Runs with r2SCAN in VASP are used to find the biaxial strain in the (110) plane at which the minimum direct gap of ZnGeP2 (I-42d) equals 1.485 eV within 0.010 eV. Calculations are available only at the following settings: -1.5, -1, -0.5 and 0 %.

The search begins at -0.5 %, with a result of 1.571 eV.

Since the result is too high and one run cannot tell the direction, a second run follows at -1.5 %. It gives 1.392 eV.

A straight line through the last two runs reaches the target at about -0.98 %. The nearest available setting is -1 %, which gives 1.488 eV.

This lies within the tolerance of the target, so the search ends after three runs.